This entry records a search over biaxial strain in the (001) plane for ZnHg3TeSe2S (Pm). The target is a strain normal to the plane of 0.838 %, within 0.200 %, and each run is a PBEsol calculation in VASP. The available runs cover -2, -1, +1 and +2 % and nothing in between.

Starting at −2 %, I obtain 1.783 %. At this point the value was too high, and it is known that a crystal that is stretched in a plane usually gets thinner across it. Following that, I tried +1 %, which gave −0.921 %. Drawing a straight line through the last two results puts the target at about −1.0 %. At −1 %, the nearest setting I can use, the result is 0.905 %. So the answer is −1 %, where the value is 0.905 %, close enough to 0.838 %. I needed three runs.

All runs described above are listed below in the order I made them.

```
strain (%)  normal strain (%)
−2                      1.783
1                      −0.921
−1                      0.905
```